We have 14 crystals that contain bromine and want one whose band gap is 2.5 eV, give or take 0.1 eV. We calculate the band gap for one candidate after another with PBE+D3(BJ) in VASP 6.6.1.

From earlier calculations we already have the formation energy of each candidate, and we put them in a table.

<table>
<tr><th>candidate</th><th>structure</th><th>formation energy (eV/atom)</th></tr>
<tr><td>TiBrCl3</td><td>P1</td><td>-1.5873</td></tr>
<tr><td>ScVAs2Br2</td><td>Pm</td><td>-0.7573</td></tr>
<tr><td>GaCuBr4</td><td>P2/m</td><td>-0.7316</td></tr>
<tr><td>CdHgAsBr</td><td>P3m1</td><td>-0.2414</td></tr>
<tr><td>Ga2PBr</td><td>R3m</td><td>-0.2939</td></tr>
<tr><td>GaCuBr4</td><td>C2/m</td><td>-0.7308</td></tr>
<tr><td>LaIBr</td><td>P-3m1</td><td>-1.8193</td></tr>
<tr><td>CuBr2</td><td>C2/m</td><td>-0.4577</td></tr>
<tr><td>CdBr2</td><td>R-3m</td><td>-1.0669</td></tr>
<tr><td>InAgBr4</td><td>P3m1</td><td>-0.6239</td></tr>
<tr><td>SbBr4</td><td>Cmmm</td><td>-0.6842</td></tr>
<tr><td>ZrHfBr6Cl2</td><td>P1</td><td>-1.7123</td></tr>
<tr><td>InAuBr2</td><td>P3m1</td><td>-0.3275</td></tr>
<tr><td>BiBr3</td><td>C2/m</td><td>-0.9726</td></tr>
</table>

If we look at earlier results for crystals that contain bromine, a higher formation energy mostly comes with a smaller band gap. We choose the next candidate with that in mind. We begin with InAuBr2 and get 0.0 eV. That lands too low. We choose ZrHfBr6Cl2, which has a lower formation energy of -1.7123 eV/atom, and get 2.9 eV. A straight line through the last two results aims at a formation energy near -1.5213 eV/atom. So we run TiBrCl3, whose formation energy of -1.5873 eV/atom is the closest left, and get 2.0 eV. So here is where the search ends. The results so far and the rule we follow put the formation energy we want between -1.7123 eV/atom and -1.5873 eV/atom, but none of the untried candidates falls in that window. The closest we get is ZrHfBr6Cl2's, at 2.9 eV.